Screening of crystals that contain gallium for a chosen mean nearest-neighbour distance

Among 12 crystals that contain gallium, I searched for one whose mean nearest-neighbour distance is 2.417 Å to within 0.004 Å. Each candidate was calculated separately with GFN1-xTB in tblite. The table below lists the mean atomic mass of each candidate, which was already known.

```
candidate,structure,mean atomic mass (u)
Al2Ga2InP5,Cm,46.3
AlGa6Sb2As5,Cm,76.0
Ga2In3P5,I-4m2,63.9
Al3Ga2As5,C2,59.5
Al5GaP6,P31m,32.5
Al3Ga3SbAs3P2,Cm,58.2
AlGaIn4As6,P3m1,83.8
Ga6In2BiAs6P,Imm2,83.6
AlGa3As2P2,Fmm2,56.0
AlGa2As3,P-4m2,65.2
MgGa2O4,Imma,32.5
Ga3AsP2,C222_1,57.7
```

Earlier results for crystals that contain gallium show that those with a higher mean atomic mass mostly have a larger mean nearest-neighbour distance. I use this to guide the choice.

Starting candidate: Al5GaP6, result 2.404 Å. To bring the value up, I picked Al2Ga2InP5, with a higher mean atomic mass (46.3 u), and got 2.407 Å. The result is below the target. Next came AlGa3As2P2, with a higher mean atomic mass of 56.0 u, which gave 2.415 Å. The calculation for AlGa3As2P2 gave 2.415 Å, which meets the target of 2.417 Å. The search took three runs.